Tuning the density of TiNbSbO6 (P-1) by biaxial strain in the (001) plane

The question is which biaxial strain in the (001) plane brings the density of TiNbSbO6 (P-1) to 5.413 g/cm³, within 0.007 g/cm³. Each run uses r2SCAN in VASP 6.6.1. Runs can be made at -1, -0.5, 0, +0.5 and +1 % and at no other settings.

At 0 %, the result is 5.376 g/cm³. The current value is too low. As stretching a crystal usually lowers its density, the search steps to -1 % and obtains 5.449 g/cm³. A straight line through the last two runs reaches the target at about -0.51 %. The nearest available setting, -0.5 %, gives 5.413 g/cm³. The result lies within tolerance, and the search is complete after three runs.